At which pressure the volume per atom of Ru (hcp) comes to 13.10 Å³, within 0.02 Å³, is settled here by calculations with PBEsol in VASP. Only the settings 0, 3, 6 and 9 GPa were available for the runs.

First, 0 GPa is tried, giving 13.31 Å³. It is known that pressure lowers the volume per atom. With the present value too high, the next run therefore uses 3 GPa, which yields 13.20 Å³. Linear estimation from the last two runs gives about 5.7 GPa. Of the available settings, 6 GPa lies nearest, and it yields 13.09 Å³. This is within the tolerance, so the search ends here.